### Tuning the lattice parameter a of CaZn2Sb2 (P-3m1) through the pressure

The question was which pressure brings the lattice parameter a of CaZn2Sb2 (P-3m1) to 4.3912 Å, give or take 0.0020 Å. I answered it with PBEsol runs in VASP 6.6.1. The calculations can only be done at 0, 0.5, 1, 1.5 and 2 GPa, so those are the values to pick from.

First I tried 0 GPa. The result was 4.4169 Å. The value is too high. From physics, pressure usually shortens the lattice parameters. So the next run uses 1 GPa. The result is 4.3917 Å. This lies within the tolerance of the target. The search took two runs.